**Setting the strain along [010] under uniaxial stress to reach a wanted volume per atom for MnFe2CoNi8 (Pmm2)**

In this exercise we ask at which strain along [010] under uniaxial stress the volume per atom of MnFe2CoNi8 (Pmm2) reaches 11.06 Å³, within 0.01 Å³. We answer it with PET-OMat-S calculations in UPET. Only the settings -2.4, -1.2, 0, +1.2 and +2.4 % are open to us, so we work with these.

We start at 0 %. The result is 11.09 Å³. The current value is too high, and stretching a crystal usually gives it more volume. Both together point to -1.2 % as the next setting. Running it gives 11.06 Å³. This is within the tolerance, so the search ends here.